Which of 11 crystals of space group P-6m2 attains a Debye temperature of 509 K, within a tolerance of 10 K? Candidates are calculated in turn, at the SevenNet-0 level in SevenNet.

The table below lists the mean nearest-neighbour distance of each candidate, taken from calculations carried out previously.

```
candidate,mean nearest-neighbour distance (Å)
Co2NiCu,2.491
Ta2SeC,2.397
Ti6AlSn,2.868
LaZnGa,2.849
Zr3Hf4Al,3.099
AlGaIn2Se6,2.601
AlGaIn2S6,2.460
TiV2CN2,2.112
In3Cu5,2.559
AlGaIn2O6,1.985
W3Mo2C5,2.196
```

Which candidate to try is decided with reference to crystals of space group P-6m2, for which earlier work shows that a larger mean nearest-neighbour distance is mostly accompanied by a lower Debye temperature. Starting with AlGaIn2Se6, one obtains a Debye temperature of 124 K. Being too low, the result points towards a smaller mean nearest-neighbour distance. The choice falls on AlGaIn2O6 (1.985 Å), which gives 502 K. This is the crystal that was looked for, and no further candidates need be examined.